**Which of the films that contain calcium has the wanted work function**

Calculations in GPAW with PBE give the work function of one candidate at a time. The search covers 13 films that contain calcium. The target is 2.65 eV, within 0.07 eV.

We start from earlier calculations. They give the following mean nearest-neighbour distance for the candidates.

| candidate | crystal structure | film | mean nearest-neighbour distance (Å) |
|---|---|---|---|
| CaYAl4Si4(11-20) | – | 8 Å, Y at the surface | 2.59 |
| CaCo2Ge2(101) | I4/mmm | 3.7 Å | 2.42 |
| CaCo2As2(101) | I4/mmm | 11.2 Å | 2.42 |
| SrCaSi4(11-20) | – | 8 Å, Sr at the surface | 2.65 |
| SrCaCdPd(010) | – | 8 Å, Sr at the surface | 2.88 |
| CaGa3Si(100) | I4mm | 4.5 Å | 2.73 |
| SrCaGe4(11-20) | – | 8 Å, Ca at the surface | 2.78 |
| BaCaSi4(11-20) | – | 8 Å, Ba at the surface | 2.63 |
| SrCa(110) | P4/mmm | 14.4 Å | 4.01 |
| CaV2As2(11-20) | P-3m1 | 7.9 Å | 2.50 |
| CaLi2Si(110) | P4/mmm | 10.0 Å | 2.72 |
| Ca3Mg2Al5Si5(11-20) | – | 10 Å, Mg at the surface | 2.66 |
| CaCo2P2(100) | I4/mmm | 5.8 Å | 2.31 |

For films that contain calcium, earlier results help. When the mean nearest-neighbour distance is larger, the work function is mostly smaller. The choice follows this trend.

Candidate one is CaCo2As2(101). Its calculated work function is 4.54 eV. The value is above the target. Next is SrCa(110), with a larger mean nearest-neighbour distance of 4.01 Å. It gives 2.67 eV. This is within the tolerance. It is the crystal we were looking for.